To find which of 13 crystals of two elements reaches a band gap of 0.912 eV (within 0.100 eV), candidates were run one by one with B3LYP in VASP 6.6.1. Relaxation of the crystal structures had been carried out with PBE+D3(BJ) beforehand.

The mean atomic mass of every candidate is already known and is listed below.

```
candidate         mean atomic mass (u)
AuBr (I4_1/amd)                  138.4
GeSe2 (Ibam)                      76.9
MgTe (rock salt)                  76.0
SeS (P2)                          55.5
Bi2Se3 (R-3m)                    131.0
GeS2 (Ibam)                       45.6
SiS2 (P2_1/c)                     30.7
As2O3 (P2_1/c)                    39.6
SnS2 (CdI2 type)                  60.9
SeS11 (C2)                        36.0
InSe (R3m)                        96.9
Bi2Te3 (R-3m)                    160.2
Sb2O3 (P2_1/c)                    58.3
```

Guided by earlier results for crystals of two elements, where a higher mean atomic mass mostly came with a smaller band gap, the search picks candidates accordingly.

First up is As2O3, at 5.369 eV.

With the result too high, the search moves to Bi2Te3, whose mean atomic mass is 160.2 u, a higher value. It yields 0.924 eV.

This is the crystal the search was looking for, so it ends here.